We search for the share of Se replaced by Te that brings the mean nearest-neighbour distance of GeSnSe4 (single layer) to 2.88 Å ± 0.01 Å. All runs use PBE in VASP. Only the settings 0, 25, 50, 75 and 100 % can be used.

The first run, at 50 %, gives 2.73 Å. Too low. A second run at 75 % is needed to see the trend. It gives 2.77 Å.

The step helped but was not enough. A run further on, at 100 %, gives 2.88 Å. This is within the tolerance, so the search ends.